### On the strain along [001] under uniaxial stress required for a target maximum zone-centre phonon frequency without LO shift in InTe (rock salt)

At which strain along [001] under uniaxial stress the maximum zone-centre phonon frequency without LO shift of InTe (rock salt) reaches 124.3 cm⁻¹, within 2.0 cm⁻¹, is determined below by a series of PBE+D3(BJ) calculations in CP2K. The available runs are restricted to the settings -3, -2, -1 and 0 %.

At 0 %, the first run yields 87.8 cm⁻¹. Because the initial run was made at the extreme setting and its value was too low, the search could continue in one direction only. At -2 % the value is 112.2 cm⁻¹.

Drawing a straight line through the two most recent results gives about -3.0 % for the target. The run at -3 %, the nearest available setting, gives 124.2 cm⁻¹. The result agrees with the target of 124.3 cm⁻¹ within the tolerance, so no further run is needed.